# Finding the biaxial strain in the (001) plane that gives Cs2SnCl6 (Fm-3m) a chosen density

For Cs2SnCl6 (Fm-3m), we look for the biaxial strain in the (001) plane that gives a density of 3.509 g/cm³, to within 0.007 g/cm³. Each run is a vdW-DF-cx calculation in SIESTA 5.4.2. Only the settings -1.2, 0, +1.2 and +2.4 % are open to calculation, and no values in between can be tried.

Our first calculation is made at 0 %. It gives 3.551 g/cm³. So far the value is too high. Physics gives a clear hint here: stretching a crystal usually lowers its density. Following that hint, we move to +2.4 % and obtain 3.462 g/cm³. A linear estimate from the last two runs puts the target near +1.1 %. The nearest setting we can use is +1.2 %, and it gives 3.505 g/cm³. This result lies within the tolerance, which completes the search.